The mean nearest-neighbour distance of AlRu (CsCl type) as a function of biaxial strain in the (001) plane, and where it meets the target

For AlRu (CsCl type), we look for the biaxial strain in the (001) plane that brings the mean nearest-neighbour distance to 2.5612 Å, allowing a tolerance of 0.0020 Å. Each run is a calculation with PBEsol in VASP. The calculations are limited to a fixed set of settings, namely -2, -1, 0, +1 and +2 %, and no values in between are available.

The first run, at 0 %, gives 2.5777 Å. The value so far is too high. Since stretching a crystal usually moves its atoms apart, the next setting should lie on the side this indicates, and so we take -2 %, which gives 2.5617 Å. This is within the tolerance, and the search is complete after two runs.